**Tuning the mean nearest-neighbour distance of SrSiO3 (cubic perovskite) by pressure**

At which pressure does the mean nearest-neighbour distance of SrSiO3 (cubic perovskite) reach 1.940 Å, within 0.002 Å? r2SCAN+D4 calculations in the unnamed code are used to find out. Only 0, 5, 10 and 15 GPa can be used as settings for the runs.

The first run, at 5 GPa, gives 1.963 Å. The value so far is too high. Since pressure usually brings the atoms closer together, the next run uses 10 GPa, which gives 1.950 Å. By a linear estimate, the target lies at about 13.8 GPa. The next run uses 15 GPa, the nearest available, and gives 1.939 Å. That matches the target of 1.940 Å within the tolerance, and the search stops here.